Crystals that contain indium with a target maximum zone-centre phonon frequency without LO shift: a computational search

The aim is to find, among 10 crystals that contain indium, a crystal whose maximum zone-centre phonon frequency without LO shift equals 84.08 cm⁻¹ to within 20.00 cm⁻¹. Candidates are evaluated successively by MACE-MPA-0 calculations with MACE 0.3.16.

Previously calculated values of the mean nearest-neighbour distance are available for all candidates and are reported in the table that follows.

```
candidate,structure,mean nearest-neighbour distance (Å)
In4CdAs4Se,R3m,2.6677
InCu3Ag2Sn2,Pm,2.6979
InCoNi2Sb,P3m1,2.4942
LaGaInPd,Cmmm,2.7823
InP2BrO4,P4/mmm,2.1485
AlIn2AsP2,I-4m2,2.5097
In2Ni3Pd,P-6m2,2.5790
In5Sn,C2,3.3425
AlIn4N5,R-3m,2.2770
In2GeSnO7,Cm,1.9072
```

As earlier results for crystals that contain indium show, candidates whose mean nearest-neighbour distance is larger usually have a maximum zone-centre phonon frequency without LO shift that is lower. The search is steered by this trend.

Calculation of the maximum zone-centre phonon frequency without LO shift of AlIn4N5, the first candidate, gives 583.96 cm⁻¹. The value lies above the target. The next candidate, In5Sn, has a larger mean nearest-neighbour distance of 3.3425 Å and gives 95.65 cm⁻¹. This crystal is therefore the one sought, and the search ends after two runs.